Sought: one of 13 crystals of four elements with a maximum zone-centre phonon frequency without LO shift of 668.69 cm⁻¹, within 20.00 cm⁻¹. Candidates are calculated one at a time with PBEsol in the unnamed code.

For each candidate, the mean nearest-neighbour distance from earlier calculations is:

```
candidate    structure  mean nearest-neighbour distance (Å)
Cd3Hg2SeS4       I-4m2                                2.542
LiInSeS     I2_12_12_1                                2.462
LuMg2TaO6       P4/mmm                                2.108
GePbTeS           Pmm2                                2.807
ZrTi2NbN4       P4/mmm                                2.144
MgH2SO5           C2/c                                1.385
TaAlMoC         P6_3mc                                2.281
TaWSiC            Pmm2                                2.298
ZnHgTeS         P4/mmm                                2.728
HfTiPb2O6          R3m                                2.057
K2SiI5Br          I4mm                                2.861
Ti6ZnAlC2       P4/mmm                                2.234
Ba3ZrSn2O9      P4/mmm                                2.234
```

For crystals of four elements, earlier results link a larger mean nearest-neighbour distance to a lower maximum zone-centre phonon frequency without LO shift in most cases. The choice follows this rule. First candidate: Cd3Hg2SeS4. Its maximum zone-centre phonon frequency without LO shift comes out as 279.00 cm⁻¹. The value lies below the target, so TaWSiC is chosen for its smaller mean nearest-neighbour distance, 2.298 Å. It yields 669.33 cm⁻¹. That is close enough to the target, and this crystal is the one looked for.